Share of In replaced by Al as a control on the volume per atom of Y2Sc3In3N8 (Pmm2)

We ask at which share of In replaced by Al the volume per atom of Y2Sc3In3N8 (Pmm2) reaches 12.17 Å³, within 0.07 Å³, and answer with r2SCAN calculations in the unnamed code. Runs are available at 0, 33.3, 66.7 and 100 % and at no other setting.

At 0 %, the first calculation yields 12.69 Å³.

The opening run at the edge of the range returns a value above the target. That leaves settings on one side only, and 66.7 % comes next, with a result of 11.70 Å³.

Drawing a straight line through the last two results places the target near 35 %. We take 33.3 %, the nearest setting we can use, and obtain 12.18 Å³.

The result lies within the tolerance, which ends the search after three runs.